We determine the thickness of a film with (11-20) faces at which MgTe (wurtzite) attains a band gap of 2.51 eV to within 0.01 eV, using PBEsol in Quantum ESPRESSO. The accessible settings are restricted to 6.8, 11.4, 16 and 20.5 Å.

At 11.4 Å, the initial calculation yields 2.62 eV.

The value is too high. To learn which way to move, a second run at 6.8 Å is made, giving 2.67 eV.

The wrong direction was taken, so the next run lies on the other side, at 16 Å. It gives 2.55 eV.

The step was too small, though correctly directed. The next run, at 20.5 Å, gives 2.51 eV.

The search is complete after four runs, since this value matches the target within the tolerance.